# The biaxial strain in the (0001) plane at which AlIn5N6 (R3) reaches a target mean nearest-neighbour distance

Using PET-OMAD-S in UPET 0.3.1, we look for the biaxial strain in the (0001) plane at which the mean nearest-neighbour distance of AlIn5N6 (R3) comes to 2.0333 Å, with a tolerance of 0.0010 Å. The calculations are possible at -3.6, -2.4, -1.2 and 0 % and at no other setting.

We begin with a run at 0 %, which gives 2.0436 Å. So far the result is too high. We know that stretching a crystal usually moves its atoms apart. This points to -2.4 %, which yields 2.0245 Å. From a linear estimate based on the last two runs, we expect the target near -1.3 %. We run at -1.2 %, the closest available setting, and obtain 2.0336 Å. This meets the target of 2.0333 Å within the tolerance, and the search finishes after three runs.